At which biaxial strain in the (100) plane does the strain normal to the plane of Pt5RuSiGe2 (Pm) reach 3.0 %, within 0.3 %? Calculations with PET-OMat-S in UPET are used to find it. No settings other than -2, -1, +1 and +2 % can be run.

Run 1, at +1 %: -1.4 %. The search moves to -2 %, because the value is too low and a crystal that is stretched in a plane usually gets thinner across it. At -2 % the result is 3.0 %. That meets the target of 3.0 %. Search complete.